Search over pressure for a specified lattice parameter a of In2SbP (R3m)

Target for this series: a lattice parameter a of 4.35 Å for In2SbP (R3m), within 0.01 Å, by adjusting the pressure. Calculations are done with PBEsol in VASP. No settings other than 0, 1, 2, 3 and 4 GPa could be computed in this series.

At 0 GPa, the result was 4.38 Å.

Given that pressure usually shortens the lattice parameters, a value that is too high indicates on which side the next setting should lie. Accordingly, 2 GPa was chosen and gave 4.32 Å.

The last two results, joined by a straight line, indicate roughly 1.0 GPa. At 1 GPa, the closest setting, the result was 4.35 Å.

The target is thus met within the tolerance, and the search concludes.

The following table lists the runs in the order of their execution.

| pressure (GPa) | a (Å) |
|---|---|
| 0 | 4.38 |
| 2 | 4.32 |
| 1 | 4.35 |